The objective is to find, among 12 films that contain phosphorus, a crystal whose ionisation energy is 1.968 eV within 0.080 eV. Each candidate is calculated separately with r2SCAN in VASP. Prior to these calculations, all structures were relaxed with PBE. For each candidate, the band gap is already known from previous calculations and is listed below.

| candidate | crystal structure | film | band gap (eV) |
|---|---|---|---|
| K3P(0001) | P6_3/mmc | 5.1 Å | 0.4 |
| Ga5As2P3(100) | I-4m2 | 7.9 Å | 1.4 |
| AlIn2AsP2(100) | Imm2 | 6.2 Å | 0.9 |
| GaBPN(11-20) | R3m | 9.6 Å | 1.2 |
| SrCuP(11-20) | P6_3/mmc | 6.2 Å | 0.6 |
| Al2PN(11-20) | P3m1 | 5.2 Å | 1.8 |
| InP(110) | zinc blende | 10.5 Å | 1.4 |
| AlIn4As4P(11-20) | R3m | 6.4 Å | 0.8 |
| GaAlP2(11-20) | R3m | 7.8 Å | 1.7 |
| Al3Sb2P(100) | I-4m2 | 10.6 Å | 0.6 |
| Al2GaP3(010) | Imm2 | 5.8 Å | 0.9 |
| AlInP2(11-20) | R3m | 4.0 Å | 2.4 |

For films that contain phosphorus, earlier results indicate that the ionisation energy is mostly higher where the band gap is larger. This trend is used to select the next candidate. The search begins with Al3Sb2P(100). Its ionisation energy is calculated as 5.053 eV. With the result too high, a candidate with a smaller band gap is selected, namely K3P(0001) at 0.4 eV. It yields 2.001 eV. The search is therefore complete, with this crystal as the result after two runs.